At what pressure is the shear modulus of SrO (rock salt) equal to 66.4 GPa, within 0.6 GPa? PBEsol calculations in VASP give the answer. The search is limited to 0, 3, 6, 9 and 12 GPa, as runs at other settings are not possible.

A run at 0 GPa yields 59.5 GPa. Starting at the extreme setting left a value that is too low. Every remaining setting lies on one side. The next run uses 3 GPa and gives 63.4 GPa.

A straight line through the two latest runs points to about 5.3 GPa. The run at 6 GPa, closest to it, gives 66.7 GPa. Close enough to the target. Search finished after three runs.